At which strain along [111] under uniaxial stress does the volume per atom of EuTe (rock salt) reach 32.456 Å³, within 0.020 Å³? Calculations with PBEsol in VASP answer this. Runs are possible only at -2, -1, 0, +1 and +2 %.

The search begins at -2 %, which gives 32.132 Å³.

So far the value is too low. It is known that stretching a crystal usually gives it more volume. This points to -1 % as the next setting. The result is 32.242 Å³.

A straight line through the last two runs reaches the target near +0.9 %. The nearest available setting is +1 %, which gives 32.468 Å³.

This matches the target of 32.456 Å³ within the tolerance. The search stops here.